Aim: among 12 crystals of 5 elements, find one with a volume per atom of 26.3 Å³, within 0.6 Å³. Candidates are calculated one by one with r2SCAN in the unnamed code.

The candidates, with their known mean atomic mass:

```
candidate               mean atomic mass (u)
BaCaAlRuO6 (F-43m)                        40
SrCaZrTiO6 (P-42_1m)                      36
Y4Cu4Se3SO4 (I4mm)                        59
NaLiLa2Ti4O12 (I4/mmm)                    35
Li2YSbTe2Se2 (P2/m)                       80
ZnAl3GaCdO8 (R3m)                         33
Ti2Al2Cu2PtRh (P-4m2)                     72
TiSi2GeSn2C2 (P3m1)                       55
Nb3Co3Si2GeSn (Pm)                        70
YSc2Ga2InN6 (Cm)                          43
Mg2Cd2HgTe2Se3 (P1)                       97
BaSrZrTiO6 (Pm)                           46
```

Among crystals of 5 elements, a higher mean atomic mass has mostly gone with a larger volume per atom in earlier results. The search uses this as a guide, within crystals of 5 elements. Starting with Ti2Al2Cu2PtRh, the result is 14.0 Å³. Below the target, so the search moves to a higher mean atomic mass. Mg2Cd2HgTe2Se3, with 97 u, gives 30.5 Å³. Too high. The next candidate should have a lower mean atomic mass, so Li2YSbTe2Se2 (80 u) is tried. It gives 26.4 Å³. This is the crystal in question, and the search ends.